The question addressed is at which strain along [100] under uniaxial stress the mean nearest-neighbour distance of SiGeO4 (Cmmm) comes to 1.8010 Å, within 0.0010 Å. It is answered with PBEsol calculations in VASP 6.6.1. Calculations can be carried out at -2, -1, 0, +1 and +2 % and at no other settings.

The search is started at 0 %, where 1.8093 Å is obtained. Because stretching a crystal usually moves its atoms apart, and the value so far is too high, the search was moved to -1 %. A value of 1.8005 Å was found. This lies within the tolerance of the target, and the search is stopped here. An interpolation between the runs gives about -0.94 % for exactly 1.8010 Å.